Among 14 crystals that contain germanium, the target is a Young's modulus of 47.6 GPa to within 5.0 GPa. Calculations use SevenNet-0 in SevenNet 0.13.0 and treat one candidate at a time. The table below lists the mean nearest-neighbour distance of every candidate, taken from earlier calculations.

| candidate | structure | mean nearest-neighbour distance (Å) |
|---|---|---|
| CoNi3Si2Ge2 | Pm | 2.32 |
| Ti2SiGeO8 | C2/m | 1.86 |
| SiGe7 | P-43m | 2.45 |
| CoNiSiGe | P2_1/m | 2.32 |
| Ge3Se5O | P1 | 2.21 |
| Ge4Sn3Pb | Amm2 | 2.69 |
| Si4Ge5Pb | Imm2 | 2.45 |
| LaIn2SiGe | I4mm | 2.82 |
| CdSi2GeO7 | C2 | 1.71 |
| Hf2Si3Ge | C2 | 2.64 |
| NiSiGe | P4/mmm | 2.41 |
| Mg2SiGeSe6 | R3 | 2.53 |
| BaAl2AuGe | I4mm | 2.76 |
| SiGe | zinc blende | 2.42 |

Earlier results for crystals that contain germanium show that those with a larger mean nearest-neighbour distance mostly have a lower Young's modulus. This guides the choice of candidates. The search begins with CoNiSiGe, which gives 90.8 GPa. The result exceeds the target. Moving to a larger mean nearest-neighbour distance, we take Mg2SiGeSe6 (2.53 Å), which gives 37.9 GPa. That is too low, so a crystal with a smaller mean nearest-neighbour distance comes next: SiGe7, with a mean nearest-neighbour distance of 2.45 Å. It gives 48.2 GPa. This value matches the target of 47.6 GPa within the tolerance, so the search ends with this crystal.